Among 10 crystals with the zinc-blende structure, we look for one whose band gap comes to 1.782 eV, with a tolerance of 0.100 eV. We compute the band gap candidate by candidate, using SCAN in GPAW 26.7.0. We first relax all structures with PBE and then carry out the calculations on them.

Each candidate comes with a known mean atomic mass, listed in the table below.

\begin{tabular}{lr}
\hline
candidate & mean atomic mass (u) \\
\hline
InP & 73 \\
AlSb & 74 \\
WN & 99 \\
InSb & 118 \\
CdS & 72 \\
GaSb & 96 \\
BP & 21 \\
ZnS & 49 \\
AlAs & 51 \\
AlN & 20 \\
\hline
\end{tabular}

For crystals with the zinc-blende structure, earlier results link a higher mean atomic mass to a smaller band gap in most cases, and this guides the choice.

The first candidate is InSb, and its band gap is 0.000 eV. The value falls short of the target. We therefore try CdS, which has a lower mean atomic mass of 72 u, and obtain 1.387 eV. From a linear estimate based on the last two results, we expect the target near a mean atomic mass of 59 u. The nearest remaining candidate is AlAs, at 51 u, which yields 1.793 eV. The search stops here, after three runs, because this crystal meets the target closely enough.